**Tuning the mean nearest-neighbour distance of LiInTeO (Pmm2) by biaxial strain in the (001) plane**

The target is a mean nearest-neighbour distance of 2.3049 Å for LiInTeO (Pmm2), with an accepted deviation of 0.0007 Å. The required biaxial strain in the (001) plane is found from a series of PBE calculations in VASP. Calculations can be performed only at -2.25, -1.5, -0.75 and 0 %.

At 0 %, a value of 2.3192 Å is obtained in the first run. Because stretching a crystal usually moves its atoms apart and the current value is too high, -0.75 % is chosen for the next run. It yields 2.3149 Å.

A straight line through the last two runs reaches the target at about -2.49 %. The nearest available setting, -2.25 %, is used next and gives 2.3044 Å. With this result inside the tolerance, the search is complete after three runs.